Finding the biaxial strain in the (10-10) plane at which Ta2Co9W (R3m) reaches a target density

The question here is at which biaxial strain in the (10-10) plane the density of Ta2Co9W (R3m) reaches 12.917 g/cm³, within 0.010 g/cm³, and we answer it with PBEsol calculations in VASP. What we have to work with is a fixed set of settings, namely 0, +0.5, +1 and +1.5 %.

Our opening run at 0 % yields 13.080 g/cm³.

The value so far is too high, and since stretching a crystal usually lowers its density, the next setting to try is +0.5 %, which gives 12.998 g/cm³.

From the last two runs, a straight line suggests about +0.99 %. So +1 % is next, being the nearest we have, and it comes out at 12.915 g/cm³.

That is close enough, and with three runs made the search is finished.